Identifying a crystal of suitable bulk modulus among crystals that contain magnesium

Among 9 crystals that contain magnesium, the aim is to find one whose bulk modulus equals 47.60 GPa to within 0.90 GPa. Candidates are calculated one after another with PET-OMAD-S in UPET 0.3.1. Earlier calculations provide the mean nearest-neighbour distance for all candidates. These values are collected below.

```
candidate	structure	mean nearest-neighbour distance (Å)
Mg3ZnSe4	P3m1	2.52
MgHg2SeS2	P3m1	2.51
RbMgF3	cubic perovskite	2.20
Mg3Cu3Sb4	P-43m	2.66
Mg3Se2S	Imm2	2.49
MgAl2GeC	P3m1	2.27
Mg3Sn	Cu3Au type	3.13
MgHgS2	P6_3mc	2.47
Mg8Ge3Sn	Pm-3m	2.78
```

Among crystals that contain magnesium, a larger mean nearest-neighbour distance mostly goes with a smaller value of bulk modulus, according to earlier results. The search makes use of this.

First, Mg3Cu3Sb4 is calculated, giving a bulk modulus of 56.21 GPa. To bring the value down, the next candidate is Mg8Ge3Sn, with a larger mean nearest-neighbour distance of 2.78 Å. Its result is 47.31 GPa. With a value of 47.31 GPa, Mg8Ge3Sn meets the target of 47.60 GPa. The search took two runs.